Screening crystals of space group P2 by density

We look for a crystal with a density of 5.302 g/cm³ within 0.400 g/cm³ among 10 crystals of space group P2. Each candidate gets its own PBEsol calculation in the unnamed code. Each candidate comes with a known mean atomic mass, listed below.

| candidate | mean atomic mass (u) |
|---|---|
| MgTa2SiO8 | 45.19 |
| Na6WGeO8 | 32.65 |
| HfMn3Fe3Si6 | 52.26 |
| Cu2AgPt | 107.51 |
| Na6WPbO8 | 41.06 |
| Ta3Mo3C4N2 | 75.56 |
| MnFe3Ni7Pt5 | 100.55 |
| Na6WSiO8 | 29.87 |
| Zr2Si3GeO12 | 29.52 |
| Na6WSnO8 | 35.53 |

Earlier results on crystals of space group P2 guide the search. In that group, crystals whose mean atomic mass is higher mostly have a higher density.

The search begins with MnFe3Ni7Pt5 and obtains 13.528 g/cm³. That is too high, so we take a crystal with a lower mean atomic mass: Na6WPbO8, with 41.06 u. It gives 5.405 g/cm³. With this the target 5.302 g/cm³ is reached, and this crystal is our answer. The search uses two runs.